To find the thickness of a film with (010) faces at which the mean nearest-neighbour distance of TaNb2N3 (Cm) is 2.128 Å, within 0.002 Å, I ran a series of calculations with PBEsol in Quantum ESPRESSO. Bear in mind that the calculations can be set up at 4.4, 5.9, 7.3 and 8.8 Å and at no other settings.

The first run, at 4.4 Å, gave 2.092 Å.
With the first run at the very end of the range and its value too low, there was just one direction left to go. 5.9 Å came next and gave 2.097 Å.
The change was in the right direction, only too small, so I moved further to 7.3 Å. That gave 2.127 Å.
Since this lies within the tolerance, the search was complete after three runs.